**Finding the pressure at which BaO (rock salt) reaches a given volume per atom**

To find the pressure that gives BaO (rock salt) a volume per atom of 20.64 Å³ within 0.05 Å³, I ran r2SCAN calculations in GPAW. We can only run the calculations at 0, 1, 2 and 4 GPa.

The first setting is 0 GPa. The result is 21.61 Å³.
The value so far is too high. Since pressure lowers the volume per atom, the next run was 1 GPa, which gave 21.33 Å³.
A straight line through the last two runs reaches the target at about 3.5 GPa. The nearest available setting is 4 GPa, which gives 20.61 Å³.
This lies within the tolerance of the target, which ends the search.